### Finding the pressure that gives Si4Ge2Sn3C5 (Cm) a chosen density

At which pressure does the density of Si4Ge2Sn3C5 (Cm) reach 5.25 g/cm³, within 0.01 g/cm³? Calculations with PET-OMat-S in UPET 0.3.1 answer this. Calculations are available only at the following settings: 0, 1.5, 3 and 4.5 GPa.

Starting at 0 GPa, we find 5.09 g/cm³. It helps here to recall that pressure raises the density. The value obtained so far is too low, so the next run uses 1.5 GPa, on the side this indicates, and yields 5.17 g/cm³. By a linear estimate from the two latest runs the target lies at about 3.0 GPa, so the next run is made at 3 GPa, the nearest setting available. It gives 5.25 g/cm³. With this result inside the tolerance, the search is complete. It took three runs.